## Screening crystals that contain oxygen for a given elastic constant C13

Calculations with PET-OMat-S in UPET 0.3.1 search 14 crystals that contain oxygen for an elastic constant C13 of 45.3 GPa, within 4.0 GPa. One candidate is calculated at a time.

For each candidate, the volume per atom was calculated earlier. These values appear below.

<table>
<tr><th>candidate</th><th>structure</th><th>volume per atom (Å³)</th></tr>
<tr><td>Hf4TiWSi2O16</td><td>P-4m2</td><td>11.9</td></tr>
<tr><td>Sr2ScVO6</td><td>P4/mmm</td><td>12.8</td></tr>
<tr><td>Ta2ZnO6</td><td>P4_2/mnm</td><td>11.9</td></tr>
<tr><td>Bi2SeO2</td><td>I4/mmm</td><td>19.1</td></tr>
<tr><td>CdNi4HgO8</td><td>I-4m2</td><td>11.7</td></tr>
<tr><td>LaFe2SbO6</td><td>R3</td><td>12.7</td></tr>
<tr><td>BiVO4</td><td>P-4m2</td><td>11.4</td></tr>
<tr><td>AlCd2AgO4</td><td>I-42m</td><td>14.9</td></tr>
<tr><td>TiMnAl2O6</td><td>R3</td><td>9.9</td></tr>
<tr><td>CaCdO2</td><td>P-4m2</td><td>17.5</td></tr>
<tr><td>Ga3In3WO12</td><td>R3</td><td>11.8</td></tr>
<tr><td>Li2WSnO6</td><td>R3</td><td>10.9</td></tr>
<tr><td>WAsO4</td><td>I4_1/a</td><td>11.0</td></tr>
<tr><td>SrMoGeO6</td><td>P312</td><td>13.8</td></tr>
</table>

Earlier results for crystals that contain oxygen show that those with a larger volume per atom mostly have a lower elastic constant C13. This trend guided the choice of candidates. The search starts with TiMnAl2O6. The result is 99.7 GPa. This exceeds the target. SrMoGeO6 is chosen next, since its volume per atom of 13.8 Å³ is larger. The result is 48.2 GPa. The crystal meets the condition. The search took two runs.